The search covers 14 point defects in crystals that contain magnesium for a substitution energy of 4.370 eV ± 0.300 eV. Each candidate is calculated separately with r2SCAN+D3(BJ)-ATM in the unnamed plane-wave code. Earlier calculations give the change in volume per atom for each candidate:

| candidate | crystal structure | defect | change in volume (%) |
|---|---|---|---|
| MgCu2GeTe4 | I-42m | Pd-doped, cell of 32 atoms | 0.52 |
| MgSiP2 | I-42d | Be-doped, cell of 40 atoms | -1.94 |
| Mg3Nb6O11 | P-3m1 | As-doped, cell of 40 atoms | 3.42 |
| MgAlInSe4 | I-4 | Ge-doped, cell of 56 atoms | 0.37 |
| Mg2ZnCdO4 | P4/mmm | P-doped, cell of 32 atoms | 4.69 |
| MgGeP2 | I-42d | Bi-doped, cell of 40 atoms | 1.42 |
| MgO2 | Pa-3 | Na-doped, cell of 48 atoms | 1.56 |
| MgO | rock salt | Hf-doped, cell of 54 atoms | 1.93 |
| MgZnO2 | Pmc2_1 | Ag-doped, cell of 32 atoms | 1.80 |
| MgWO4 | P2/c | In-doped, cell of 24 atoms | 2.96 |
| Mg2Zn2Hg3Te7 | Cm | Al-doped, cell of 28 atoms | 1.46 |
| Ba2MgP2 | Ibam | O-doped, cell of 30 atoms | -2.80 |
| Mg2GeO4 | spinel | In-doped, cell of 56 atoms | 2.20 |
| MgSb2O6 | P4_2/mnm | F-doped, cell of 36 atoms | 2.20 |

Earlier results for point defects in crystals that contain magnesium mostly pair a larger change in volume per atom with a higher substitution energy. The next candidate is chosen on that basis.

The search starts with Pd-doped MgCu2GeTe4: substitution energy is 0.314 eV.

The result is below target. Next is As-doped Mg3Nb6O11, with a larger change in volume per atom of 3.42 %, giving 6.285 eV.

The result is above target. Next is Ag-doped MgZnO2, with a smaller change in volume per atom of 1.80 %, giving 6.815 eV.

For Ag-doped MgZnO2, the result departs from the target despite its change in volume per atom. The search goes on. Bi-doped MgGeP2 follows, chosen for its smaller change in volume per atom of 1.42 %. Result: 3.415 eV.

To raise the value, Na-doped MgO2 (change in volume per atom 1.56 %, so larger) is tried: 4.418 eV.

This is close enough to 4.370 eV. The crystal sought has been found after five runs.